### Search over biaxial strain in the (0001) plane for a target volume per atom of Zr5AsPTe4 (R3m)

Calculations (PBE+D3(BJ), VASP) are used to find at which biaxial strain in the (0001) plane the volume per atom of Zr5AsPTe4 (R3m) equals 22.71 Å³, to within 0.04 Å³. Runs are possible only at the following settings: -1, 0, +1 and +2 %.

Run 1, at 0 %: 23.00 Å³. The value so far is too high. Since stretching a crystal usually gives it more volume, the next setting was taken on the side this indicates: -1 %, which gave 22.74 Å³. The result lies within the tolerance of the target, so the search was ended after two runs.